Searching crystals of four elements for a crystal with the density of states near the Fermi level I need

Out of 15 crystals of four elements, which one has a density of states near the Fermi level of 0.36 states/eV per atom within 0.02 states/eV per atom? Candidates are calculated one at a time with PW91 in FLEUR MaX-R8.1 to answer this. The crystal structures were relaxed beforehand with r2SCAN.

Below are the candidates together with their mean atomic mass, which is known already.

```
candidate,mean atomic mass (u)
ZrTaVSi6 (P2),54.63
TaNbCN (P3m1),74.97
ZrHf2Ti2N5 (Imm2),61.40
AlGaAsN (Pmm2),46.41
Zr2HfCN2 (P3m1),66.83
Zn2PbSbP (P4mm),98.14
ScTaZnPt (P4mm),121.59
ZrTiTa2Si2 (Amm2),92.86
VWCN (R3m),65.20
LuTaZnPt (P4mm),154.09
ZrTaWSi6 (P2),69.39
ZrTaNbSi6 (P2),59.29
HfTi2CN2 (P3m1),52.37
HfMo2CN2 (P3m1),68.40
SnGeSiC (Pmm2),57.86
```

Earlier results for crystals of four elements show that those with a higher mean atomic mass mostly have a higher density of states near the Fermi level, which helps guide the choice of the next candidate.

First up is AlGaAsN, with a result of 0.12 states/eV per atom.

The value falls short, so the next choice is TaNbCN, whose mean atomic mass of 74.97 u is higher. Its result is 0.51 states/eV per atom.

Following a linear estimate based on the last two results, a mean atomic mass near 63.99 u should hit the target. Among the candidates left, VWCN (65.20 u) is nearest and gives 0.45 states/eV per atom.

A linear estimate from the last two results points to a mean atomic mass of roughly 50.55 u. The nearest remaining crystal is HfTi2CN2 (52.37 u), and its result is 0.37 states/eV per atom.

This is the one we were after, which ends the search after four runs.